### Selecting by density among crystals of space group P-3m1 that contain ruthenium

Among 11 crystals of space group P-3m1 that contain ruthenium, I wanted to find one with a density of 10.90 g/cm³, allowing 0.20 g/cm³. Rather than calculating all of them, I computed the density with PET-OMat-S in UPET for one candidate after another.

The table below gives the mean atomic mass of every candidate, which was known before the search began.

\begin{tabular}{lr}
\hline
candidate & mean atomic mass (u) \\
\hline
PtRu4 & 120 \\
Co3IrRu2 & 95 \\
Al2CuRu3 & 70 \\
MnCo2RuPb2 & 115 \\
Co2Ru & 73 \\
NiRu & 80 \\
RuMo & 99 \\
Ni7RuSi4 & 52 \\
Sc5RuN6 & 34 \\
MnCo2RuSn2 & 85 \\
NiCuRu4 & 88 \\
\hline
\end{tabular}

To choose among the candidates, I rely on a trend seen in earlier results for crystals of space group P-3m1 that contain ruthenium: where the mean atomic mass is higher, the density is mostly higher as well. A first calculation, for Ni7RuSi4, gives 7.69 g/cm³. As the value is too low, I went on to MnCo2RuSn2, whose mean atomic mass of 85 u is higher. The calculation gives 9.58 g/cm³. A straight line through the last two results puts the target at a mean atomic mass of about 108 u. Of the remaining candidates, MnCo2RuPb2 comes nearest, at 115 u, and it gives 12.02 g/cm³. A linear estimate from the last two results places the target near a mean atomic mass of 101 u. The closest remaining candidate is RuMo (99 u), which gives 10.98 g/cm³. This crystal is the one sought, and four runs were enough to find it.